Question: at which biaxial strain in the (001) plane does the density of Hg5Te4Se (Cm) reach 7.807 g/cm³, within 0.004 g/cm³? I answer it with PET-OMat-S+D3(BJ) calculations in UPET. Runs are possible at -0.5, 0, +0.5 and +1 % only, so I have to work with those points.

First run at +1 %: 7.725 g/cm³. Stretching a crystal usually lowers its density. With the current value too low, that points me to +0.5 %, and the run there gives 7.750 g/cm³. Taking the last two points as a straight line puts the target at roughly -0.64 %, so I go to -0.5 %, the nearest setting. It gives 7.806 g/cm³. Done: -0.5 % gives 7.806 g/cm³, close enough to 7.807 g/cm³. Total: three runs.